At which biaxial strain in the (001) plane does the strain normal to the plane of CoSi2 (fluorite) come to 2.1 %, within 0.4 %? We run PBE calculations in CP2K 2026.2 to find out. We restrict the search to -3, -1.5, +1.5 and +3 %, since the setup allows runs at these settings only.

The first result is −3.2 %, at +3 %. The last run leaves the value too low. It is known that a crystal that is stretched in a plane usually gets thinner across it. Accordingly, the next run takes +1.5 %, giving −1.7 %. By a linear estimate, the target lies at about −2.3 %. The run at −3 %, the nearest available setting, gives 4.2 %. Drawing a straight line through the last two results, we expect the target at about −1.4 %. The closest setting we can use is −1.5 %, which gives 2.0 %. The result matches 2.1 % within the tolerance, and the search stops after four runs.